Search over biaxial strain in the (10-10) plane for a set mean nearest-neighbour distance in FeCu (WC type)

Aim: find the biaxial strain in the (10-10) plane at which FeCu (WC type) has a mean nearest-neighbour distance of 2.4520 Å, within 0.0040 Å. The runs use PBEsol in SIESTA. Worth bearing in mind that runs are limited to -3, -2, -1 and 0 %.

We begin at 0 %, which gives 2.4741 Å. Current result too high. Physically, stretching a crystal usually moves its atoms apart. That points towards -2 %, which returns 2.4246 Å. Drawing a straight line through the last two points puts the target near -0.9 %. We run the nearest available setting, -1 %, and get 2.4493 Å. That is within the tolerance of the target, so the search stops here after three runs.